Dependence of the minimum direct gap of AlIn2Cu3O6 (C2/m) on the biaxial strain in the (001) plane

Calculations with r2SCAN, performed in the unnamed plane-wave code, are used to find the biaxial strain in the (001) plane at which AlIn2Cu3O6 (C2/m) has a minimum direct gap of 1.63 eV, allowing a deviation of 0.01 eV. All structures had first been relaxed using PBEsol, and these calculations start from the relaxed geometries. Calculations are available only at the settings 0, +1, +2 and +3 %.

A first calculation at 0 % gives a value of 1.69 eV. First run: extreme setting, value too high. Only the settings on one side remain, so +2 % comes next. Result: 1.55 eV.

A linear estimate from the last two results places the target near +0.9 %. The closest setting that can be used is +1 %, and it yields 1.63 eV. This is close enough to the target of 1.63 eV, and the search stops.